We look for the pressure that brings the volume per atom of K2NbSbO6 (P4/mmm) to 11.982 Å³, to within 0.050 Å³, with PBEsol calculations run in VASP 6.6.1. The available settings are 0, 5, 10, 15 and 20 GPa, and no others.

A first calculation at 0 GPa yields 12.610 Å³. The value so far is too high. Since pressure lowers the volume per atom, the next setting is 5 GPa, which gives 12.280 Å³. The linear estimate from the last two runs is about 9.5 GPa, so the next run is at 10 GPa, the closest available setting: 11.994 Å³. That meets the target 11.982 Å³ within the tolerance. Search complete after three runs.